**Finding the pressure that gives GaS (R-3m) a chosen band gap**

We want to find the pressure at which GaS (R-3m) has a band gap of 1.363 eV, within 0.020 eV. To find it, we use calculations with PBEsol+D3, carried out in GPAW. The crystal structures were relaxed beforehand with HSE06+D3, a different method from the one used for these values. Calculations are available only at the following settings: 0, 1, 2 and 4 GPa.

We start at 0 GPa and obtain 1.575 eV. Since the first run already sat at one end of the range of settings and its value was too high, the remaining candidates all lie on one side of it. Of these, 2 GPa comes next, and it gives 1.365 eV. This lies close enough to the target, and we stop here.